### Screening films that contain oxygen by electron affinity

Calculations with PBE in GPAW are run on 16 films that contain oxygen, one after the other, until one has an electron affinity of 4.311 eV within 0.100 eV. The geometries used here come from a prior PBEsol relaxation.

For each candidate, the band gap from earlier calculations is shown in the table.

```
candidate	crystal structure	film	band gap (eV)
Mg2SnO4(100)	Pbam	7.8 Å	1.80
ZrO2(001)	I4_1/amd	10.7 Å	3.21
TiO2(100)	–	12 Å, O at the surface	1.75
MgBeO2(11-20)	P3m1	4.5 Å	3.31
ScAlO3(11-20)	R3c	10.1 Å	3.86
HfTiO4(110)	Pmc2_1	7.1 Å	3.44
Si5S2O8(001)	–	9 Å, S at the surface	2.93
Nb2O5(010)	Pmmn	12.9 Å	1.05
ScGa2InO6(10-10)	P-3m1	8.6 Å	1.88
In2O3(0001)	R-3c	7.3 Å	1.69
Li2GeO3(110)	Cmc2_1	14.3 Å	3.51
LiBeBO3(010)	P-1	11.9 Å	4.61
TiGe2O6(001)	C2	17.3 Å	3.64
BAsO4(100)	I-4	4.5 Å	2.84
GaInO3(0001)	R-3	9.4 Å	1.99
YNbO4(110)	C2/c	9.5 Å	3.43
```

Earlier data on films that contain oxygen show a trend. A larger band gap mostly comes with a smaller electron affinity.

A first calculation on Nb2O5(010) gives 4.716 eV. The result exceeds the target. We move to In2O3(0001), with a larger band gap of 1.69 eV, and get 5.171 eV. For In2O3(0001), the value moved the wrong way. The band gap is therefore not the only factor. The search goes on. To bring the value down, a crystal with a larger band gap is chosen. This is GaInO3(0001) (1.99 eV), which gives 4.406 eV. This meets the target of 4.311 eV. The search ends here.